The task is to find, among 8 crystals with the rock-salt structure that contain arsenic, a crystal with a maximum zone-centre phonon frequency without LO shift of 219 cm⁻¹, within 5 cm⁻¹. Candidates are calculated one after another with PET-OMat-S in UPET 0.3.1.

The table below lists the mean nearest-neighbour distance of every candidate, taken from earlier calculations.

```
candidate  mean nearest-neighbour distance (Å)
ScAs                                    2.7456
DyAs                                    2.9116
YAs                                     2.9151
LaAs                                    3.0977
SnAs                                    2.8983
InAs                                    2.8747
TmAs                                    2.8742
TiAs                                    2.5968
```

The choice is guided by earlier results for crystals with the rock-salt structure that contain arsenic, which show that those with a larger mean nearest-neighbour distance mostly have a lower maximum zone-centre phonon frequency without LO shift. The calculation for TmAs, the first candidate, yields 152 cm⁻¹. This is too low, so a crystal with a smaller mean nearest-neighbour distance is chosen next: ScAs, with a mean nearest-neighbour distance of 2.7456 Å. It gives 218 cm⁻¹. This agrees with the target of 219 cm⁻¹ within the tolerance, which identifies the crystal sought after two runs.